**Picking one of the crystals of space group I-4m2 that contain silicon by its elastic constant C33**

We have 12 crystals of space group I-4m2 that contain silicon. We want one with an elastic constant C33 of 258 GPa, give or take 7 GPa. Each candidate is calculated separately with PBE in VASP 6.6.1. Here is a table of the formation energy for all candidates. The values come from earlier calculations.

| candidate | formation energy (eV/atom) |
|---|---|
| HfSi2SnO8 | -2.64 |
| Si2Sn | 0.15 |
| Zr2SiSnO8 | -2.70 |
| TaSi2BiO8 | -2.36 |
| ZrNiMoSi2 | -0.49 |
| ScNbSi2O8 | -2.89 |
| ZrHfTiSiO8 | -3.18 |
| YTaSi2O8 | -2.96 |
| ZrPtRuSi2 | -0.86 |
| LuNbSi2O8 | -2.89 |
| HfPtRuSi2 | -0.78 |
| LaTaSi2O8 | -2.85 |

We can use earlier results for crystals of space group I-4m2 that contain silicon. In these, a higher formation energy usually comes with a lower elastic constant C33. So the formation energy helps us choose.

The first candidate is ScNbSi2O8. Its elastic constant C33 comes out as 447 GPa.

The result is above what we want. We turn to HfPtRuSi2, which has a higher formation energy of -0.78 eV/atom. Its calculation gives 352 GPa.

The target is lower than this. We move to a crystal with a higher formation energy. That is Si2Sn, at 0.15 eV/atom. The result is 107 GPa.

By a straight line through the last two points, the target lies near -0.42 eV/atom in formation energy. ZrNiMoSi2 (-0.49 eV/atom) is nearest and gives 262 GPa.

This is the crystal we were looking for. The search stops here.